Calculations with r2SCAN in the unnamed plane-wave code were used to establish the biaxial strain in the (100) plane at which NiB (Cmcm) attained a Fermi velocity of 4.62 ×10⁵ m/s, with a tolerance of 0.01 ×10⁵ m/s. The grid of settings comprised -2.4, -1.6, -0.8 and 0 % only.

The search began at 0 %, where the value was 4.83 ×10⁵ m/s.
A value that was too high came from the first run, which used an extreme setting. The remaining settings all lay on one side, so −1.6 % was taken next, with a result of 4.69 ×10⁵ m/s.
The straight line through the previous two runs crossed the target at about −2.40 %. At −2.4 %, the setting nearest to this, the value was 4.62 ×10⁵ m/s.
With this result inside the tolerance, the search ended.